Here there are 16 crystals of space group Fm-3m, and the goal is the one whose Debye temperature comes to 159.57 K, within 20.00 K. Each candidate is calculated separately with PET-OMat-S, using UPET 0.3.1. For every candidate the mean atomic mass is already known, and here it is:

```
candidate  mean atomic mass (u)
Sr2TaGaO6                    52
K2WSnO6                      48
Rb2PtCl6                     64
Ba2LaNbO6                    60
LaAl2FeO6                    34
Li6VBr8                      49
Cs2NaBiF6                    61
Rb2WBr6                      93
Sc6InSnC2                    53
Fe3Ni                        57
Ti2SnPbO6                    52
Sr2FeOsO6                    52
Ca6BiSbN2                    60
K2ReBr6                      83
Rb2KAsF6                     40
CoPt7                       178
```

So, going by earlier results for crystals of space group Fm-3m, a higher mean atomic mass mostly means a lower Debye temperature, and that is how the candidate is chosen.

1. The first candidate is LaAl2FeO6, with a Debye temperature of 598.76 K.
2. We're above the target, so we pick Rb2WBr6, whose mean atomic mass of 93 u is higher. That gives 100.77 K.
3. A straight line through the last two results puts the target at a mean atomic mass of about 86 u. Among the candidates left, K2ReBr6 comes nearest with 83 u, and it gives 110.20 K.
4. We're below the target, so we pick Rb2PtCl6, whose mean atomic mass of 64 u is lower. That gives 152.71 K.

With that result, close to 159.57 K, this crystal is the one the search was looking for.